### Finding a target bulk modulus among crystals that contain yttrium

Task: which of 12 crystals that contain yttrium has a bulk modulus of 159 GPa, within 4 GPa? We calculate the bulk modulus with PET-OMat-S in UPET, one candidate at a time.

Here is the volume per atom for each candidate, taken from earlier calculations.

\begin{tabular}{lrr}
\hline
candidate & structure & volume per atom (Å³) \\
\hline
YFeBi2O6 & R3 & 14.5 \\
Y3GaN4 & P-43m & 16.6 \\
YCd4BiO4 & P4/mmm & 19.1 \\
YScMn2O6 & P-3m1 & 12.2 \\
Y2Sc3InSb6 & Cm & 27.8 \\
Y2AlGaCo8 & Cmmm & 14.3 \\
LuYCo4 & F-43m & 14.9 \\
YNiIr & Pma2 & 16.7 \\
YGaN2 & R3m & 15.2 \\
YSc2AlIn2N6 & Cm & 14.9 \\
YScGaInN4 & P2/m & 12.5 \\
YScAl8In2N12 & Cm & 12.2 \\
\hline
\end{tabular}

We use a trend from earlier results. In crystals that contain yttrium, a larger volume per atom usually comes with a lower bulk modulus.

The search begins with YScAl8In2N12, which gives 165 GPa. The value is above the target. So the next crystal should have a larger volume per atom. YScGaInN4 has 12.5 Å³, and it gives 159 GPa. This value is close enough to 159 GPa. We have found our crystal.